The aim is to find the pressure that brings the density of AgCl (rock salt) to 6.2 g/cm³, within 0.1 g/cm³. We answer this with PBE in the unnamed code. The available settings are limited to -2, -1, 0, 0.9, 2.1, 4.5, 9, 15, 22.5 and 30 GPa.

We start at 0 GPa and obtain 5.4 g/cm³.

We know that pressure raises the density. As the present value is too low, the search continues with 15 GPa and obtains 6.6 g/cm³.

A straight line through the last two runs reaches the target at about 10.00 GPa. The nearest available setting is 9 GPa, which gives 6.2 g/cm³.

The result meets the target of 6.2 g/cm³ within the tolerance, so the search stops after three runs.